I look for the biaxial strain in the (001) plane at which the volume per atom of Ni3IrSi3Ge (Pm) comes to 13.01 Å³, within 0.02 Å³, using PBEsol in VASP 6.6.1. Only the settings -1.5, -0.75, 0, +0.75 and +1.5 % can be calculated here.

At 0 %, the first result is 12.83 Å³. So far the result is too low, and stretching a crystal usually gives it more volume. I therefore tried +0.75 % next and got 12.93 Å³. A linear estimate from the last two runs puts the target near +1.35 %, so I run at +1.5 %, the closest available setting. It gives 13.02 Å³. With this, the search is done. The result is within the tolerance, and it took three runs.

I collect the runs from this section in the following table, in chronological order.

| strain (%) | volume per atom (Å³) |
|---|---|
| 0 | 12.83 |
| 0.75 | 12.93 |
| 1.5 | 13.02 |